The aim is to identify, among 13 crystals of four elements, one with a density of 9.99 g/cm³ within 0.20 g/cm³. The candidates are calculated one after the other with PBEsol in Quantum ESPRESSO 7.5. The candidates are listed below together with their mean atomic mass, which is already known.

| candidate | structure | mean atomic mass (u) |
|---|---|---|
| ZnCoRuGe | F-43m | 75 |
| Ba2SrTi3O9 | P4mm | 43 |
| IrW2MoO8 | Cmm2 | 65 |
| ZnCd3SeS3 | R3m | 72 |
| AlCoPtRu2 | I4mm | 97 |
| LaScAl2O6 | R32 | 33 |
| KLiNb2O6 | R32 | 33 |
| Sr2YTaO6 | I4/m | 54 |
| Co3RuSi3Ge | R3 | 54 |
| YAuSO | P3m1 | 83 |
| Mg3ZnCd2O6 | Pm | 38 |
| ZrTi2N2O | I4mm | 38 |
| HfTiVN3 | P3m1 | 53 |

The selection makes use of the observation, from earlier results for crystals of four elements, that a higher mean atomic mass is mostly accompanied by a higher density. The calculation is first performed for HfTiVN3, yielding a density of 9.08 g/cm³. Since the value falls short of the target, a candidate with a higher mean atomic mass is chosen, namely IrW2MoO8 (65 u). The calculation yields 9.90 g/cm³. Since this value lies within the tolerance, the crystal is identified as the one that was sought, two runs having been made in all.